**Identifying a candidate with the required entropy at 298 K among crystals of space group Pm-3m**

This section searches 12 crystals of space group Pm-3m for one with an entropy at 298 K of 43.26 J/(K·mol of atoms) within 1.00 J/(K·mol of atoms). Each candidate's entropy at 298 K is calculated in turn with PBEsol, using Quantum ESPRESSO.

The mean nearest-neighbour distance of each candidate is known from earlier calculations and is listed below.

| candidate | mean nearest-neighbour distance (Å) |
|---|---|
| Sc3AlO | 2.348 |
| TiAl3N4 | 2.054 |
| Rb3KBr4 | 3.387 |
| K8Se3S | 3.224 |
| Mg8SiGe3 | 2.747 |
| Sc3GaO | 2.328 |
| SrCa3Te4 | 3.190 |
| CsK3Br4 | 3.377 |
| Pb4SeS3 | 2.978 |
| Sr3CaSe4 | 3.062 |
| KNa3Cl4 | 2.905 |
| Sc3InO | 2.378 |

Earlier results for crystals of space group Pm-3m show that those with a larger mean nearest-neighbour distance mostly have a higher entropy at 298 K, and this guides the choice of candidates.

The search starts with KNa3Cl4, which gives 39.31 J/(K·mol of atoms). Since the result is below the target, Sr3CaSe4 is chosen next for its larger mean nearest-neighbour distance of 3.062 Å. Its result is 39.55 J/(K·mol of atoms). The result lies below the target. The next choice, SrCa3Te4, has a larger mean nearest-neighbour distance of 3.190 Å and gives 42.06 J/(K·mol of atoms). Linear estimate from the last two results: mean nearest-neighbour distance about 3.251 Å. Closest remaining candidate: K8Se3S, at 3.224 Å. Result: 42.84 J/(K·mol of atoms). This crystal is therefore the one being looked for.